Search over strain along [010] under uniaxial stress for a target uniaxial stress in BaBiO3 (C2/m)

At which strain along [010] under uniaxial stress does BaBiO3 (C2/m) attain a uniaxial stress of -0.97 GPa, within 0.10 GPa? The question was addressed by a series of PBE calculations in the unnamed plane-wave code. Calculations are available only at -1, -0.5, +0.5 and +1 %.

Starting at -1 % gave -1.33 GPa.

As the result is too low and more stretching needs more tensile stress, the search was moved accordingly. With -0.5 %, -0.66 GPa was obtained. No setting meets the target. The target of -0.97 GPa lies between the results for the neighbouring settings -1 % and -0.5 %, but neither is within the tolerance. The closest result, -0.66 GPa, was obtained with -0.5 %. Linear interpolation between the two results reaches the target at about -0.73 %.